The question is which of 8 crystals of space group Fm-3m reaches a shear modulus of 71 GPa within 4 GPa. Calculations with MACE-MPA-0+D3(BJ) in MACE address one candidate at a time. Previously calculated mean nearest-neighbour distances of the candidates are as follows.

| candidate | mean nearest-neighbour distance (Å) |
|---|---|
| Cs2SnI6 | 3.178 |
| BaSrTi2O6 | 2.146 |
| LiLaSn2O6 | 2.185 |
| BaCaTi2O6 | 2.133 |
| RbLiTa2O6 | 2.164 |
| Cs2GeI6 | 3.074 |
| Ba2TiSnO6 | 2.173 |
| Na2TaNbO6 | 2.149 |

The choice relies on earlier results for crystals of space group Fm-3m: where the mean nearest-neighbour distance is larger, the shear modulus is mostly lower.

Starting with Ba2TiSnO6, the calculation gives 100 GPa. Above target. LiLaSn2O6, whose mean nearest-neighbour distance is larger at 2.185 Å, gives 85 GPa. Too high. Next is Cs2GeI6, with the larger mean nearest-neighbour distance of 3.074 Å, giving 4 GPa. In total, three runs were made. The wanted mean nearest-neighbour distance was expected between 2.185 Å and 3.074 Å, judging by the results and the rule that directed the search. The untried candidates all lie outside this range. The closest result belongs to LiLaSn2O6: 85 GPa.